We seek a crystal among 8 crystals that contain phosphorus with a minimum direct gap of 2.583 eV, within 0.070 eV. The minimum direct gap is computed for one candidate at a time. The calculations use optB86b-vdW in VASP. The crystal structures were relaxed beforehand with PBEsol.

The mean atomic mass is known for all candidates. The table gives it.

| candidate | structure | mean atomic mass (u) |
|---|---|---|
| AlGa3In2P6 | Cm | 54.30 |
| GaIn6P7 | R3m | 69.68 |
| Ba3BPO3 | P6_3/mmc | 62.72 |
| Ca3BPO3 | P6_3/mmc | 26.25 |
| Mg3P2 | Pn-3m | 26.97 |
| Sr3BPO3 | P6_3/mmc | 44.08 |
| MgSnP2 | I-42d | 51.24 |
| Cs4PCl | P-6m2 | 99.68 |

We limit the rule to crystals that contain phosphorus. For these, earlier results show that a higher mean atomic mass mostly means a smaller minimum direct gap. The next candidate is chosen accordingly.

First candidate: Ba3BPO3, with a minimum direct gap of 1.683 eV.

Too low. The next candidate needs a lower mean atomic mass. We take Mg3P2, at 26.97 u. The result is 1.224 eV.

Mg3P2 breaks the rule of thumb. Its result moved away from the target. The mean atomic mass does not settle the matter alone. We keep searching. Since the value is too low, the next candidate has a lower mean atomic mass: Ca3BPO3 with 26.25 u, giving 2.576 eV.

This matches the target of 2.583 eV. The crystal sought is found after three runs.